**Screening crystals of space group P-4m2 by Young's modulus**

We calculate the Young's modulus of 10 crystals of space group P-4m2 one by one with MACE-MPA-0+D3(BJ) in MACE until one reaches 321 GPa within 7 GPa.

For each candidate, the mean nearest-neighbour distance is already known from earlier calculations:

```
candidate  mean nearest-neighbour distance (Å)
ZrHfO4                                   2.074
NaTiCuN2                                 2.113
InAlSb2                                  2.705
SiSnC2                                   1.981
LiInSe2                                  2.516
AlTlSb2                                  2.727
GaInSb2                                  2.707
GeSiC2                                   1.921
KTiCuN2                                  2.165
GaAlSb2                                  2.654
```

Earlier results establish a rule that holds for crystals of space group P-4m2: as the mean nearest-neighbour distance rises, the Young's modulus mostly falls. This rule steers the search.

We calculate NaTiCuN2 first and obtain 70 GPa. We continue with GeSiC2, whose mean nearest-neighbour distance is smaller at 1.921 Å, because the last result is too low. This yields 323 GPa. With this value within the tolerance, the search has found its crystal after two runs.